Objective: the pressure at which HfN (rock salt) has a lattice parameter a of 4.518 Å, to within 0.001 Å. Method: r2SCAN as implemented in the unnamed plane-wave code. Calculations are available only at the following settings: 0, 1.5, 3 and 4.5 GPa.

The first run, at 0 GPa, gives 4.525 Å. It is known that pressure usually shortens the lattice parameters. As the value so far is too high, the search moves to 3 GPa, which gives 4.510 Å.

The linear estimate is 1.4 GPa. The nearest setting, 1.5 GPa, is calculated next and gives 4.517 Å. This meets the target of 4.518 Å within tolerance, and the search stops.